For ZnO (zinc blende), we search for the strain along [001] under uniaxial stress that gives a uniaxial stress of 0.570 GPa within 0.100 GPa, using PBEsol in Quantum ESPRESSO. For this question, the data set offers runs at -2, -1, +1 and +2 % and nowhere else.

Starting at −2 %, the calculation gives −0.930 GPa. Because the value is too low and more stretching needs more tensile stress, the search chooses −1 % next. That run returns −0.458 GPa. A straight line through the last two runs reaches the target at about +1.2 %. The nearest available setting is +1 %, which gives 0.617 GPa. The target, 0.570 GPa, is reached within the tolerance, and the search stops.